Finding the strain along [111] under uniaxial stress that gives AlAs (zinc blende) the wanted volume per atom

In this exercise, the strain along [111] under uniaxial stress is varied until the volume per atom of AlAs (zinc blende) lies within 0.020 Å³ of 22.647 Å³. The volume per atom is calculated with PBEsol in the unnamed plane-wave code. Runs can only be set up at the following settings: -1.5, -0.75, 0, +0.75 and +1.5 %.

We start at 0 % and obtain 22.842 Å³. So far the result is too high, and it is known that stretching a crystal usually gives it more volume. The search therefore continues with -0.75 % and obtains 22.744 Å³.

From a linear estimate based on the last two runs, the target lies near -1.49 %. The closest setting we can use is -1.5 %, giving 22.648 Å³. Since this is within the tolerance, no further runs are needed. In total the search took three runs.